**Search for the pressure at which Ni3B (Pnma) reaches a set mean nearest-neighbour distance**

Using VASP with r2SCAN, I determine at which pressure the mean nearest-neighbour distance of Ni3B (Pnma) is 2.0033 Å, to within 0.0010 Å. My calculations are restricted to the settings 0, 3, 6 and 12 GPa, so I cannot evaluate any value in between.

My first calculation is at 0 GPa, with a result of 2.0095 Å. The result so far is too high. Since pressure usually brings the atoms closer together, I move to 3 GPa, which gives 2.0031 Å. This is within the tolerance, so I stop here.